## Selecting among crystals of four elements by elastic constant C11

The aim is to find which of 8 crystals of four elements has an elastic constant C11 of 57.46 GPa, to within 7.00 GPa. The elastic constant C11 is calculated with PBE in VASP 6.6.1, one candidate at a time.

Values of the volume per atom for all candidates, obtained in earlier calculations, are collected in the table below.

| candidate | volume per atom (Å³) |
|---|---|
| Al2GaSbAs2 (P3m1) | 25.85 |
| MgZnCdSe3 (P3m1) | 26.73 |
| Li6BrClO2 (P4/mmm) | 12.20 |
| ScAl3In2N6 (P3m1) | 13.05 |
| LaYAl2O6 (P4/mmm) | 10.65 |
| Sr2MgBiO6 (Fm-3m) | 14.11 |
| Mg2HgTe2S (P3m1) | 31.15 |
| MgPb2Se2S (P-3m1) | 25.98 |

The choice is guided by earlier results for crystals of four elements: within that group, those with a larger volume per atom mostly show a lower elastic constant C11. The first candidate is Li6BrClO2, with an elastic constant C11 of 88.99 GPa. Since the result exceeds the target, Sr2MgBiO6 is chosen next for its larger volume per atom of 14.11 Å³. Its value is 198.84 GPa. This goes against the rule of thumb: Sr2MgBiO6 lies further from the target, showing that volume per atom is not the whole story. The search goes on. Since the result exceeds the target, Al2GaSbAs2 is chosen next for its larger volume per atom of 25.85 Å³. Its value is 105.02 GPa. This is too high, so the next candidate has a larger volume per atom: Mg2HgTe2S, with 31.15 Å³. It gives 60.59 GPa. The search therefore ends here, after four runs, with this crystal as the answer.